**Finding the biaxial strain in the (0001) plane that gives BN (P-6m2) a target minimum direct gap**

For BN (P-6m2), we look for the biaxial strain in the (0001) plane at which the minimum direct gap comes to 4.33 eV within 0.01 eV. All runs use rev-vdW-DF2 and are done in Quantum ESPRESSO 7.5. Runs can be done at 0, +1, +2 and +3 %, but not at any setting in between or beyond.

The search begins at 0 %, with a result of 4.40 eV. The first run used the setting at one end of the range, and its value came out too high. That leaves only settings on one side, so the next run uses +1 %. It gives 4.32 eV. This run at +1 %, with 4.32 eV, is close enough to 4.33 eV, and the search ends here after two runs.